The target is a lattice parameter a of 7.99 Å for K2Te (antifluorite), with a tolerance of 0.03 Å. We vary the pressure and calculate each setting with PET-OMat-S in UPET. Keep in mind that calculations can be run only at 0, 1.5, 3 and 4.5 GPa, so the answer has to be one of these settings.

A first run at 4.5 GPa yields 7.67 Å.
The result so far is too low, and pressure usually shortens the lattice parameters. On that basis the search continues with 1.5 GPa, which returns 7.98 Å.
The result lies within the tolerance, which completes the search after two runs.